### Finding a target volume per atom for GeTe (Pnma) by varying the biaxial strain in the (001) plane

We want to find the biaxial strain in the (001) plane at which GeTe (Pnma) has a volume per atom of 27.18 Å³, allowing 0.08 Å³ either way. Each run is a calculation with rev-vdW-DF2 in VASP. Runs are available at -1, 0, +1 and +2 % and at no other settings.

To begin, we try 0 %. The result is 27.01 Å³.

A value that is too low can be corrected with some basic physics: stretching a crystal usually gives it more volume. So we move to +1 %. This gives 27.43 Å³. This search does not succeed. The neighbouring settings 0 % and +1 % give results on either side of the target of 27.18 Å³, but both are outside the tolerance. The closer result belongs to 0 %, at 27.01 Å³. Joining the two results with a straight line, we would expect the target at about +0.4 %.